Task: find the pressure at which the Debye temperature of InP (zinc blende) reaches 289.35 K, within 0.60 K. Calculations use PET-OMAD-S in UPET. Results can be obtained only for 0, 2, 4 and 6 GPa.

At 0 GPa, the first calculation gives 290.90 K. Too high on the first run, which used an end setting. The remaining settings all lie on one side. Next: 4 GPa. Result: 282.06 K. The results at 0 GPa and 4 GPa bracket the target. We run at 2 GPa. Result: 288.05 K. The search ends without a match. 0 GPa and 2 GPa are neighbours, and their results bracket 289.35 K. Both miss the tolerance. The closest is 2 GPa at 288.05 K. Linear interpolation puts the target near 1.1 GPa.